Which of these 11 films with (100) faces has an electron affinity of 4.776 eV, within 0.100 eV? To find out, we calculate the electron affinity candidate by candidate, with PBEsol in VASP.

Earlier calculations provide the band gap of every candidate, which we collect here.

| candidate | crystal structure | film | band gap (eV) |
|---|---|---|---|
| NaZnP(100) | P4/nmm | 8.0 Å | 0.692 |
| SrTiO3(100) | I4/mcm | 5.5 Å | 3.127 |
| MgZn3Hg2O6(100) | C2 | 15.2 Å | 0.442 |
| GaInSeS(100) | Pmn2_1 | 5.8 Å | 0.616 |
| SiGe2Sn(100) | Pmn2_1 | 6.2 Å, H-capped | 1.294 |
| In5As4P(100) | I-4 | 9.6 Å | 0.924 |
| Ga5As3P2(100) | Imm2 | 3.9 Å | 1.617 |
| AlGa2In3P6(100) | C2 | 18.0 Å | 1.171 |
| SiO2(100) | Pna2_1 | 12.7 Å | 2.385 |
| In3Sb2As(100) | I-4m2 | 4.5 Å | 0.856 |
| Zn2AgBO4(100) | I-42m | 7.1 Å | 0.739 |

In earlier results for films with (100) faces, crystals whose band gap is larger mostly have an electron affinity that is smaller. This gives us a reasonable order in which to try the candidates.

The calculation for In5As4P(100) comes first and gives 4.026 eV.

We are below the target, and a crystal with a smaller band gap comes next: MgZn3Hg2O6(100), at 0.442 eV. Its result is 5.393 eV.

A linear estimate gives a band gap of about 0.660 eV. Among the remaining candidates, NaZnP(100) comes closest at 0.692 eV. It gives 2.937 eV.

The last two results give a linear estimate. The target should lie at a band gap of about 0.505 eV. Among those left, GaInSeS(100) is closest at 0.616 eV. It yields 4.789 eV.

With this, the target of 4.776 eV is met, and the search among the crystals ends.